The target is a maximum zone-centre phonon frequency without LO shift of 320.27 cm⁻¹ ± 0.70 cm⁻¹ for GaIn3P4 (P-43m). The strain along [110] under uniaxial stress is varied, and each setting is evaluated with PET-OMat-S in UPET 0.3.1. Of all conceivable settings, runs are possible only at -3.6, -2.4, -1.2 and 0 %.

At 0 %, the first calculation yielded 316.19 cm⁻¹.

A value that was too low was obtained with the first run, which used an extreme setting. Settings on one side only are left to be tried. −1.2 % was run next and yielded 320.10 cm⁻¹.

With 320.10 cm⁻¹ at −1.2 %, the target is met, and the search ends after two runs.